## Biaxial strain in the (11-20) plane required for a given mean nearest-neighbour distance of Al3InP4 (P3m1)

At what biaxial strain in the (11-20) plane does Al3InP4 (P3m1) have a mean nearest-neighbour distance of 2.430 Å, within 0.002 Å? Calculations with GFN1-xTB in tblite answer this. The data cover the settings 0, +1, +2 and +3 % and no others.

Starting at 0 % yields 2.423 Å.

At this point the value is too low. From physics, stretching a crystal usually moves its atoms apart, so +1 % comes next, with a result of 2.435 Å. Settings 0 % and +1 % sit next to each other, and their results enclose 2.430 Å without either falling within the tolerance. Closest is +1 %, giving 2.435 Å. A linear estimate puts the target at about +0.6 %.